## Matching a target ionisation energy among films with (11-20) faces

Among 10 films with (11-20) faces, one with an ionisation energy of 4.8 eV, within 0.1 eV, was sought. Candidates were calculated one after another with PBE, using VASP. Below, each candidate is listed with its mean nearest-neighbour distance, taken from earlier calculations.

| candidate | crystal structure | film | mean nearest-neighbour distance (Å) |
|---|---|---|---|
| SiSnC2(11-20) | P3m1 | 6.7 Å | 1.94 |
| ZnSnN2(11-20) | R3m | 6.8 Å | 2.00 |
| AgBiAsI(11-20) | P3m1 | 8.5 Å | 2.75 |
| ScGaO3(11-20) | R-3 | 5.2 Å | 1.94 |
| Zr2Rh2BiSb(11-20) | R3m | 4.5 Å | 2.57 |
| Al2AsP(11-20) | P3m1 | 7.9 Å | 2.37 |
| Ge2PbTe3(11-20) | – | 13 Å, Pb at the surface | 2.91 |
| MgSiO3(11-20) | R-3 | 4.8 Å | 1.77 |
| NiAs2O6(11-20) | P-31m | 4.9 Å | 1.80 |
| Ga2InSbAs2(11-20) | P3m1 | 4.3 Å | 2.52 |

The search was guided by a trend seen earlier for films with (11-20) faces: where the mean nearest-neighbour distance was larger, the ionisation energy was mostly lower.

1. First, ZnSnN2(11-20) was taken, giving an ionisation energy of 5.2 eV.
2. Since the value exceeded the target, the next candidate was Ga2InSbAs2(11-20), with a larger mean nearest-neighbour distance of 2.52 Å. Its result was 5.0 eV.
3. Too high. The search moved to a larger mean nearest-neighbour distance and chose Zr2Rh2BiSb(11-20), at 2.57 Å, which gave 4.1 eV.

After three runs, the search ended without a match. The results so far and the rule that guided the search placed the mean nearest-neighbour distance of the wanted crystal between 2.52 Å and 2.57 Å, but none of the untried candidates fell in that range. The closest result was that of Ga2InSbAs2(11-20), at 5.0 eV.